# How the thickness of a film with (11-20) faces sets the density of states near the Fermi level of ZrTiN2 (P-6m2)

The task: find the thickness of a film with (11-20) faces at which ZrTiN2 (P-6m2) has a density of states near the Fermi level of 0.556 states/eV per atom, give or take 0.007 states/eV per atom. Calculations with PBEsol, run in VASP, will answer it. You cannot pick any value you like here. Runs are possible at 4.6, 6.1, 7.6 and 9.1 Å, and at no other settings.

Starting at 6.1 Å, the result is 0.582 states/eV per atom. Since the result is too high and a single run cannot show the direction, we try 9.1 Å next, which gives 0.537 states/eV per atom. Since the results at 6.1 Å and 9.1 Å fall on either side of the target, 7.6 Å is a sensible next step. It gives 0.558 states/eV per atom. Since this lies within the tolerance, no further runs are needed.